Among 14 crystals that contain nitrogen, we look for one whose band gap equals 2.553 eV within 0.100 eV. GPAW calculates the band gap at the PW91 level for one candidate at a time. A prior PBEsol relaxation fixes the structures used here. We have the mean atomic mass for all candidates in advance, as listed here.

| candidate | mean atomic mass (u) |
|---|---|
| TaWMo2N4 (P3m1) | 76.59 |
| LaY3N4 (Cmmm) | 57.71 |
| AlGa2N3 (Pm) | 34.74 |
| Ga2InBN4 (Pm) | 40.14 |
| ZrMoN2 (P-3m1) | 53.80 |
| HfTi2NbN4 (P4mm) | 52.89 |
| Ga3AsN2 (P6_3mc) | 52.02 |
| Ge3N4 (P6_3/m) | 39.13 |
| Sc2InN3 (P-3m1) | 41.13 |
| Ga4As2PN (P-42m) | 59.21 |
| YSc2Al3N6 (Cm) | 28.65 |
| Zr4Al2CN (P-3m1) | 55.61 |
| Si3Ge3N8 (C2) | 29.59 |
| ScGa2InN4 (P-42m) | 44.41 |

The choice draws on earlier results for crystals that contain nitrogen: where the mean atomic mass is higher, the band gap is mostly smaller. The first calculation, for ScGa2InN4, returns a band gap of 1.820 eV. The result falls short of the target. We move to a lower mean atomic mass and take AlGa2N3 (34.74 u), which yields 2.498 eV. The result lies within the tolerance, so this is the crystal we look for, found after two runs.